Finding the thickness of a film with (11-20) faces that gives SiGeC (P3m1) a chosen surface energy

The task is to find the thickness of a film with (11-20) faces at which SiGeC (P3m1) has a surface energy of 0.851 J/m², within 0.010 J/m². The calculations are carried out with PET-OMAD-S in UPET. Calculations can only be run at the following settings: 5, 6.7, 8.3 and 10 Å.

At 8.3 Å, the first calculation gives 0.951 J/m². The value is too high. A second run, at 10 Å, is needed to see which direction helps, and it gives 0.849 J/m². That is within the tolerance, so the search finishes after two runs.